Screening crystals of space group P2/m that contain bromine for a target band gap

Which of 9 crystals of space group P2/m that contain bromine has a band gap of 0.30 eV, within 0.06 eV? The band gap is calculated for one candidate at a time with PBE+D3(BJ) in GPAW.

The following values of volume per atom come from earlier calculations on the candidates.

| candidate | volume per atom (Å³) |
|---|---|
| GaCuBr4 | 24.77 |
| ZrHfAs2Br2 | 23.77 |
| LiInI2Br2 | 30.78 |
| CuBiI2Br2 | 31.90 |
| ScAgBr4 | 28.19 |
| MgZnBr4 | 25.72 |
| InAgI2Br2 | 32.14 |
| ZrTiAs2Br2 | 22.71 |
| NbInP2Br2 | 24.31 |

In earlier results for crystals of space group P2/m that contain bromine, volume per atom and band gap have mostly risen together, a larger volume per atom going with a larger band gap. This helps decide which candidate to try.

The first candidate is MgZnBr4, with a band gap of 3.32 eV.

To bring the value down, a crystal with a smaller volume per atom is chosen: ZrTiAs2Br2, at 22.71 Å³. It gives 0.00 eV.

A straight line through the last two results puts the target at a volume per atom of about 22.98 Å³. Among the crystals left, ZrHfAs2Br2 comes nearest, at 23.77 Å³, and gives 0.00 eV.

That is too low, so a crystal with a larger volume per atom comes next: GaCuBr4, whose volume per atom is 24.77 Å³. It gives 0.29 eV.

Since the value is within the tolerance, this crystal is the answer, and no further crystals need to be checked.